Finding the right share of Si replaced by Ge for the band gap of TiNiSi (half-Heusler)

Our aim was to tune the share of Si replaced by Ge until the band gap of TiNiSi (half-Heusler) came within 0.02 eV of 0.97 eV. All runs were done in VASP with G0W0@PBE. For the crystal structures we relied on a previous relaxation done with PBEsol. The runs were limited to 0, 25, 50, 75 and 100 %, so no other settings were available to us.

The run at 0 % comes out at 1.12 eV. The value from the first run, at the extreme setting, was too high. With only one direction left to go, we moved on to 25 %. This run gave 1.06 eV. The direction was right but the step too short. At 50 %, further along, the result is 1.04 eV. Since the last step helped but did not reach the target, we continued to 100 %, which gives 0.94 eV. The linear estimate from the last two runs is about 85 %. We used 75 %, the nearest available setting, which gives 1.02 eV. We could not find a setting that hits 0.97 eV within the tolerance. It sits between the results of the neighbouring settings 75 % and 100 %. Of these, 100 % comes closest with 0.94 eV. Drawing a straight line between them suggests the target would be reached at about 91 %.